The question addressed here is which pressure gives Al2AsP (R3m) a lattice parameter c of 18.9800 Å, to within 0.0300 Å. Runs are carried out with PET-OMAD-S in UPET. Only the settings 0, 2, 4 and 8 GPa are available for these runs.

Starting at 0 GPa yields 19.3039 Å. It is known that pressure usually shortens the lattice parameters. With the present value too high, the search therefore moves to 4 GPa, which returns 18.9912 Å. The result is within tolerance, which concludes the search.